The question: at which pressure does the lattice parameter a of In2PN (P3m1) reach 3.8273 Å, within 0.0030 Å? Calculations with PBE in VASP answer it. Runs are available only at 0, 1, 2 and 3 GPa.

The starting point is 1 GPa. There the value is 3.8605 Å. So far the value is too high. We know that pressure usually shortens the lattice parameters. The search therefore moves to 3 GPa. The result is 3.8284 Å. The target was 3.8273 Å. This result lies within the tolerance, so we stop after two runs.